### Searching crystals that contain lanthanum for a given band gap

To find which of 8 crystals that contain lanthanum reaches a band gap of 6.172 eV (within 0.070 eV), I ran PBEsol0 in VASP on one candidate after another. The structures were relaxed beforehand with r2SCAN, not with the method used for these values.

Here are the candidates with their known mean atomic mass:

```
candidate          mean atomic mass (u)
La2AlBiO6 (P-6m2)                 60.98
La2ScAlO6 (C2/m)                  44.58
La2ScAlO6 (P-6m2)                 44.58
La2YAlO6 (P-6m2)                  48.97
La2LuAlO6 (P-6m2)                 57.58
La2AlBiO6 (C2/m)                  60.98
La2YScO6 (P-3m1)                  50.77
LiLaTi2O6 (I-42m)                 33.76
```

I chose the next candidate using a trend from earlier results: for crystals that contain lanthanum, a higher mean atomic mass mostly means a smaller band gap.

The first run, on La2YAlO6, gives 5.600 eV. The value is too low, so La2ScAlO6 (C2/m) is tried next for its lower mean atomic mass of 44.58 u. It gives 6.128 eV. That matches 6.172 eV, so this is the crystal I was after, found in two runs.